Screening crystals that contain niobium for a given formation energy

Which of 11 crystals that contain niobium has a formation energy of -0.83 eV/atom, within 0.10 eV/atom? The formation energy is calculated with PBE in VASP 6.6.1, one candidate at a time.

From earlier calculations, the mean nearest-neighbour distance of every candidate is already known.

```
candidate           mean nearest-neighbour distance (Å)
NbTlGe2 (P6_3mc)                                 2.7042
ErNbO4 (Cmmm)                                    2.0331
K6TaNbS16 (C2)                                   2.4111
NbGaRhRu (P4mm)                                  2.6452
Nb3Te5Se (Cm)                                    2.7209
TaNbAl2 (I4/mmm)                                 2.8328
LuNbSiGeO8 (I-4m2)                               1.7767
NaLaHfNbO6 (F-43m)                               2.1846
Hf4NbC5 (R-3m)                                   2.2961
Ta2Nb4C3N3 (Pm)                                  2.2406
TaNbVN3 (Pm)                                     2.1658
```

For crystals that contain niobium, earlier results show that the formation energy is mostly higher when the mean nearest-neighbour distance is larger, so the next candidate is chosen with that in mind.

Calculated first, ErNbO4 gives a formation energy of -2.97 eV/atom.

That is too low, so a crystal with a larger mean nearest-neighbour distance comes next: NbGaRhRu, with 2.6452 Å. It gives -0.44 eV/atom.

The result is too high. Next is K6TaNbS16, whose mean nearest-neighbour distance is smaller at 2.4111 Å, and it gives -0.80 eV/atom.

This crystal meets the target within the tolerance, which ends the search.